## Which strain along [001] under uniaxial stress gives LaLuAl2O6 (I-42m) the wanted effective hole mass

I want to know at which strain along [001] under uniaxial stress the effective hole mass of LaLuAl2O6 (I-42m) reaches 0.940 mₑ, within 0.003 mₑ. I answer this with PBE calculations in VASP. The available runs cover 0, +1.2, +2.4 and +3.6 % and nothing in between.

At 0 % the result is 1.035 mₑ.

My first run used a setting at one end of the available range, and the value came out too high. That left only the settings on one side. I ran +2.4 % next, and it gave 0.946 mₑ.

Right direction, but not far enough. At +3.6 % the result is 0.931 mₑ.

This search has no successful setting. Between the neighbouring settings +2.4 % and +3.6 % the result passes the target of 0.940 mₑ, but neither run lands within the tolerance. I record +2.4 %, at 0.946 mₑ, as the closest. A straight line between the two results crosses the target at about +2.9 %.

Each run discussed in this entry appears in the following table, in the order it was made.

| strain (%) | hole mass (mₑ) |
|---|---|
| 0 | 1.035 |
| 2.4 | 0.946 |
| 3.6 | 0.931 |